Screening crystals that contain silicon for a target density

The question is which of 11 crystals that contain silicon has a density of 7.34 g/cm³, within 0.20 g/cm³. We calculate the density with PET-OMat-S in UPET 0.3.1, one candidate at a time. The following table lists the mean atomic mass of each candidate, known before the search.

```
candidate,structure,mean atomic mass (u)
Co3Ni2Si10,R-3m,38.34
CoAg2SiTe4,I-4,101.64
Fe6Si3GeSn2,P-6m2,60.78
HfTi2TaSi4,Pmmm,70.94
Si8SnC,R3m,35.54
HfMnSi2,Pmn2_1,72.40
W2MoSi4Ge2,C2/m,80.14
Hf2GaSi,Pmn2_1,113.70
TiSiSnC,Pmm2,51.67
Ta3NbSi4C8,I-4m2,52.76
ZrTiSiGe,Pmmm,59.95
```

We let earlier results guide the search. For crystals that contain silicon, those with a higher mean atomic mass have mostly shown a higher density.

A first run for TiSiSnC yields 4.86 g/cm³. Since the value is too low, we picked W2MoSi4Ge2, which has a higher mean atomic mass of 80.14 u. The result is 9.37 g/cm³. Drawing a straight line through the last two results, we expect the target at a mean atomic mass of roughly 67.33 u. HfTi2TaSi4, with 70.94 u, is the nearest remaining candidate and gives 7.46 g/cm³. This crystal meets the target within the tolerance, so no further candidates were needed after three runs.